Progress report: searching crystals of two elements for a given mean nearest-neighbour distance

I have 10 crystals of two elements to choose from, and I want one with a mean nearest-neighbour distance of 2.74 Å within 0.04 Å. I compute the mean nearest-neighbour distance for one candidate at a time, with r2SCAN in the unnamed code. The mean atomic mass of each candidate is already known and is listed below.

\begin{tabular}{lr}
\hline
candidate & mean atomic mass (u) \\
\hline
CrAl (P4/nmm) & 39.5 \\
ReB2 (R-3m) & 69.3 \\
WMo2 (P4/mmm) & 125.2 \\
NiMo (Pmma) & 77.3 \\
SiPb (rock salt) & 117.6 \\
Ti2Al (P6\_3/mmc) & 40.9 \\
Hf2Pd (I4/mmm) & 154.5 \\
Cr3Ge (P6\_3/mmc) & 57.2 \\
LiO (P6\_3/mmc) & 11.5 \\
TiMo7 (P4/mmm) & 89.9 \\
\hline
\end{tabular}

For crystals of two elements, the mean nearest-neighbour distance is mostly larger where the mean atomic mass is higher, according to earlier results. This guided my choice.

Starting with SiPb, I get 2.91 Å for the mean nearest-neighbour distance. Since the result is too high, I moved to TiMo7, whose mean atomic mass is lower at 89.9 u. The result is 2.72 Å. This crystal is the one that matches the target of 2.74 Å, so the search is complete.